Target: an electron affinity of 6.20 eV for SnO2 (P4_2/mnm), within 0.02 eV. The setting varied is thickness of a film with (100) faces, and each run uses HSE06@PBE in GPAW 26.7.0. Each structure had first been relaxed with PBEsol. Only the following settings can be calculated: 4.8, 7.2, 9.5 and 11.9 Å.

The first run, at 9.5 Å, gives 6.32 eV.

Too high, but a single run cannot show which way to go. A second run at 11.9 Å gives 6.40 eV.

The last step increased the distance from the target. A run at 7.2 Å, on the other side, gives 6.21 eV.

That is close enough to 6.20 eV, and the search finishes here.

The complete set of runs, listed in the order performed, is as follows.

```
thickness (Å)  electron affinity (eV)
9.5                              6.32
11.9                             6.40
7.2                              6.21
```